Finding the biaxial strain in the (0001) plane at which W4SeS7 (P3m1) reaches a target band gap

This section seeks the biaxial strain in the (0001) plane that brings the band gap of W4SeS7 (P3m1) to 0.36 eV, within 0.02 eV. The calculations are done with LDA (VWN) in FLEUR. Relaxed structures were taken from a prior step with PBE+D3(BJ). Only the settings 0, +0.8, +1.6 and +2.4 % were available for the runs.

First, +1.6 % is tried, giving 0.52 eV. Since the value is too high and one run alone cannot show the direction, a second run follows at 0 %, giving 0.68 eV. Going the other way, the next run is at +2.4 % and gives 0.37 eV. With this value inside the tolerance, the search is complete after three runs.

In the table below, the runs described above appear in the order in which they were carried out.

```
strain (%),band gap (eV)
1.6,0.52
0,0.68
2.4,0.37
```